On the share of Ni replaced by Au needed for a given lattice parameter a in NiO (rock salt)

Calculations with r2SCAN+rVV10 in the unnamed code are used to find at which share of Ni replaced by Au the lattice parameter a of NiO (rock salt) comes to 4.197 Å, within 0.004 Å. Runs could be performed at 0, 3.7, 6.25 and 12.5 % and at no other settings.

The first run, at 6.25 %, gives 4.213 Å. A second run at 3.7 % is needed, because the value is too high and one run does not reveal which way to move. It gives 4.196 Å. Since this is within the tolerance of the target value, the search was complete after two runs. An interpolation between the runs puts exactly 4.197 Å at about 3.85 %.